## Search for the pressure that gives CaS (rock salt) a target volume per atom

The question is at which pressure the volume per atom of CaS (rock salt) reaches 21.3 Å³, within 0.1 Å³. Calculations with LDA in VASP answer it. Calculations can be performed at 0, 1, 2 and 4 GPa and at no other setting.

The first run is made at 0 GPa. It gives 21.6 Å³.

Status: the value is too high. Known relation: pressure lowers the volume per atom. Next setting: 1 GPa. Result: 21.3 Å³.

The condition is fulfilled. No further runs are needed.